Which of 11 films with (010) faces that contain phosphorus has an ionisation energy of 5.00 eV, within 0.03 eV? We calculate the ionisation energy for one candidate at a time with PBEsol in the unnamed code. Each candidate's band gap, taken from earlier calculations:

```
candidate	crystal structure	film	band gap (eV)
AlInP2(010)	Pmc2_1	13.8 Å	1.37
Ga5InP6(010)	Cm	17.5 Å	0.93
ZnSnAsP(010)	Cc	8.1 Å	0.53
GaSbP2(010)	Ima2	9.6 Å	0.53
In5AsP3N(010)	Imm2	8.2 Å	0.33
Si6P2N4O3(010)	–	8 Å, P at the surface	1.40
Ga4SbAsP2(010)	Cm	10.0 Å	0.66
AlGaIn2P4(010)	Cm	10.0 Å	0.99
Sr2ZnBiP(010)	P2_1/m	8.9 Å	0.74
Ga2In2BiP3(010)	Cm	6.1 Å	0.18
Ga3InSb2AsP(010)	Cm	10.5 Å	0.65
```

Earlier results for films with (010) faces that contain phosphorus link the two properties: a larger band gap usually means a higher ionisation energy. We use this to choose.

1. First comes Si6P2N4O3(010), with a result of 5.41 eV.
2. The result exceeds the target, so a smaller band gap is needed. AlGaIn2P4(010) has 0.99 eV and gives 5.37 eV.
3. The value is too high. Next comes Ga4SbAsP2(010), whose band gap is smaller, at 0.66 eV. It gives 4.98 eV.

This crystal fits. No further candidate is needed.